The task is to identify, among 13 crystals of four elements, a crystal whose minimum direct gap equals 1.403 eV within 0.100 eV. Calculations are performed with r2SCAN+rVV10 in VASP 6.6.1 for one candidate at a time. The structures used here were not relaxed in the present calculations but had previously been relaxed with PBE+D3(BJ). The table below gives the known mean atomic mass of all candidates.

```
candidate            mean atomic mass (u)
GaB3PN3 (Cm)                         21.9
Mo2Te2SeS (P3m1)                     93.0
W3MoSe7S (P3m1)                     102.7
BiSb3Te3Se3 (R3m)                   119.4
Hg3Bi2S2Cl8 (C2/m)                   91.2
GaB5Sb3N3 (C2)                       44.3
Ga6In2TeSe7 (P3m1)                   83.0
Rb4SrSe2F2 (P4/mmm)                  69.5
Y2Bi2Te3Se3 (Cm)                    121.5
LuScBr2O2 (P4mm)                     68.6
Li2H2SeO (Pm)                        18.5
GaB3P2N2 (Imm2)                      24.0
W3MoSeS7 (P3m1)                      79.2
```

Since earlier results for crystals of four elements show a smaller minimum direct gap mostly accompanying a higher mean atomic mass, this relation serves as a guide in the search. For W3MoSe7S, with which the search opens, the result is 1.248 eV. Because the last result is too low, we move to Mo2Te2SeS, whose mean atomic mass of 93.0 u is lower. The calculation yields 0.390 eV. Against the expectation, the value for Mo2Te2SeS lies further from the target, which shows that the mean atomic mass does not determine the outcome by itself. We proceed with the search. Because the last result is too low, we move to LuScBr2O2, whose mean atomic mass of 68.6 u is lower. The calculation yields 4.309 eV. From the last two results on a straight line, the target lies at about 86.7 u in mean atomic mass. The run on Ga6In2TeSe7 (83.0 u) gives 0.770 eV. By a straight line through the last two results, the target lies near a mean atomic mass of 80.4 u. W3MoSeS7 comes closest among the rest (79.2 u) and gives 1.494 eV. The crystal therefore matches the target within the tolerance and is the one the search was looking for.